This section looks for the strain along [0001] under uniaxial stress that gives Mg2Cd2HgS5 (R3m) a volume per atom of 23.94 Å³, within 0.01 Å³. All runs use PET-MAD-S 1.6+D3(BJ) in UPET. Calculations are available only at -2.25, -1.5, -0.75 and 0 %.

Run 1 is at 0 % and gives 24.06 Å³.

A result that is too high calls for a change of setting. The change is chosen because stretching a crystal usually gives it more volume. −1.5 % is taken next. It yields 23.93 Å³.

The result matches the target of 23.94 Å³ within the tolerance. No further run is needed.